We want the biaxial strain in the (0001) plane at which MoTeS (R3m) has a maximum zone-centre phonon frequency without LO shift of 416.1 cm⁻¹, to within 0.9 cm⁻¹, and we find it with PBE+D3(BJ) calculations in VASP 6.6.1. Results can be obtained for -1.2, 0, +1.2 and +2.4 % and nothing in between.

The first run, at +1.2 %, gives 404.5 cm⁻¹. It is too low so far, but one run alone cannot tell us which way to move. A second run at +2.4 % gives 398.5 cm⁻¹.

A linear estimate from the last two runs points to about −1.1 %. The nearest setting we can use is −1.2 %, and it gives 415.9 cm⁻¹. This meets the target of 416.1 cm⁻¹ within the tolerance, so no further runs are needed. In all, the search took three runs.